For Si3Ge7 (R3m), the question is which pressure brings the volume per atom to 22.115 Å³, within 0.030 Å³. Runs with MACE-MPA-0 in MACE settle it. We are restricted to the settings 0, 0.5, 1 and 2 GPa, since these are the only ones for which calculations can be run.

The first run, at 0 GPa, gives 22.394 Å³. It helps here to recall that pressure lowers the volume per atom. The value obtained so far is too high, so the next run uses 0.5 GPa, on the side this indicates, and yields 22.249 Å³.

A straight line through the last two runs reaches the target at about 0.96 GPa. The nearest setting available is 1 GPa, which gives 22.110 Å³. The result meets the target of 22.115 Å³ within the tolerance, which ends the search after three runs.

The following table summarizes the runs just described, listed in the order in which they were made.

| pressure (GPa) | volume per atom (Å³) |
|---|---|
| 0 | 22.394 |
| 0.5 | 22.249 |
| 1 | 22.110 |